### Finding the share of P replaced by As that gives AlP (wurtzite) the wanted lattice parameter a

We seek the share of P replaced by As at which AlP (wurtzite) attains a lattice parameter a of 3.97 Å to within 0.01 Å, determining it through r2SCAN+D3(BJ)-ATM calculations in the unnamed code. In practice this question can only be addressed at 0, 33.3, 66.7, 83.3 and 100 %, since these are the only settings at which runs are possible.

At 100 %, the initial calculation yields 3.99 Å. A value that is too high at the very end of the range leaves only the settings on one side to be tried, and the search accordingly moved to 66.7 %, where the result was 3.94 Å. Drawing a straight line through the last two points suggests roughly 87 %, so the run is made at the nearest setting, 83.3 %, which yields 3.97 Å. The search is complete after three runs: 83.3 % gives 3.97 Å, which meets the target.